It was to be determined at which strain along [010] under uniaxial stress the transverse strain of Si9Ge (Cm) comes to −0.20 % within 0.04 %. Calculations were performed with VASP at the PBEsol level. The accessible settings are restricted to -2, -1, +1 and +2 %, and no runs are possible at any other value.

The search was started at −2 %. The result was 0.43 %.

A value that is too high has been obtained up to this point. Since a crystal that is stretched in one direction usually shrinks across it, the setting +1 % is selected next, and the result is −0.22 %. The tolerance is met, and the search is concluded with two runs in total.